### Finding the biaxial strain in the (100) plane that gives CdZnS2 (Ima2) a target mean nearest-neighbour distance

The question addressed here is what biaxial strain in the (100) plane gives CdZnS2 (Ima2) a mean nearest-neighbour distance of 2.3785 Å, to within 0.0020 Å. Each step is a calculation with PBE, carried out in VASP. The available settings are limited to -4.5, -3, -1.5 and 0 %.

At 0 %, the starting point, the result is 2.4123 Å. The value so far is too high. Since stretching a crystal usually moves its atoms apart, the next run used −3 %, which gave 2.3796 Å. That lies close enough to 2.3785 Å, and the search stops after two runs.